# Finding the biaxial strain in the (100) plane at which Ga3SbAs2 (Imm2) reaches a chosen volume per atom

In this exercise we ask at which biaxial strain in the (100) plane the volume per atom of Ga3SbAs2 (Imm2) reaches 25.008 Å³, within 0.050 Å³. We answer the question with PBE calculations in VASP. The calculations in this exercise can only be run at the following settings: -3, -2, -1 and 0 %.

Our first run is at 0 %, and it comes out at 25.760 Å³. Our current result is too high, and we know that stretching a crystal usually gives it more volume. This tells us which side of the range to search, and the next run, with -2 %, gives 25.027 Å³. This meets the target of 25.008 Å³ within the tolerance, and the search is complete.